NiPd2PtGe4 (Pm): finding the biaxial strain in the (001) plane for a given density

The density of NiPd2PtGe4 (Pm) is to be brought to 9.976 g/cm³, within 0.009 g/cm³, by choosing the biaxial strain in the (001) plane. Each run is a SevenNet-0 calculation in SevenNet. Calculations can only be run at the following settings: -2.4, -1.6, -0.8 and 0 %.

At 0 % the result is 9.908 g/cm³.

The value so far is too low. Since stretching a crystal usually lowers its density, the next setting to try is -1.6 %, which gives 9.996 g/cm³.

The target lies between the results at -1.6 % and 0 %, so we try -0.8 %, in between. It gives 9.952 g/cm³.

So no available setting reaches 9.976 g/cm³ within the tolerance: -1.6 % and -0.8 % are neighbours whose results lie on either side of it. We settle on -1.6 %, the closer of the two, with 9.996 g/cm³. By linear interpolation the target corresponds to about -1.24 %.